### On the pressure required for a given band gap in Se (R-3)

The aim is to find the pressure at which Se (R-3) has a band gap of 0.81 eV, to within 0.04 eV. Calculations were carried out with LDA (VWN) in FLEUR. Structural relaxation was carried out beforehand with HSE06+D3, and the resulting structures were used without further change. The available settings are limited to 0, 2, 4, 6 and 8 GPa.

At 4 GPa, the initial calculation yields 0.92 eV. Being above the target, the first value does not by itself indicate how to proceed, so 2 GPa is tried next and gives 1.02 eV. The last two runs, joined by a straight line, point to approximately 6.2 GPa. At 6 GPa, the closest available setting, the value is 0.81 eV. The tolerance is satisfied with this run, which concludes the search after three runs.

All of the runs discussed so far are collected in the table below, in chronological order.

<table>
<tr><th>pressure (GPa)</th><th>band gap (eV)</th></tr>
<tr><td>4</td><td>0.92</td></tr>
<tr><td>2</td><td>1.02</td></tr>
<tr><td>6</td><td>0.81</td></tr>
</table>